Matching a desired maximum zone-centre phonon frequency without LO shift within crystals of space group P3m1

Calculations with SevenNet-l3i5 in SevenNet were performed for one candidate at a time, in order to identify among 14 crystals of space group P3m1 one whose maximum zone-centre phonon frequency without LO shift is 314 cm⁻¹, within 20 cm⁻¹. Earlier calculations have provided the bulk modulus for each candidate. These values are given below.

```
candidate    bulk modulus (GPa)
WSiC2                     244.4
TiGeC2                    174.2
Al7Co4Ag3                 123.4
Fe3Co10Pd                 149.4
Ti2Nb3VN6                 266.3
Si7Ge5                     82.0
Mn2Cd2Te3Se                48.5
TiTa2NbCo8                218.4
MgGeN2                    136.5
NbVCN                     323.3
BeCu3O4                   152.3
In3AsP2                    55.1
ScInO3                    120.7
Ni3Se2S                    70.1
```

For crystals of space group P3m1, earlier results indicate that the maximum zone-centre phonon frequency without LO shift is mostly higher where the bulk modulus is higher. This was taken into account when the candidates were chosen.

A value of 358 cm⁻¹ was obtained for the first candidate, Ni3Se2S. This result is too high, so a candidate with a lower bulk modulus was taken next: In3AsP2, with a bulk modulus of 55.1 GPa. It gave 327 cm⁻¹. This crystal is thus the one that was looked for, and no further candidates were calculated.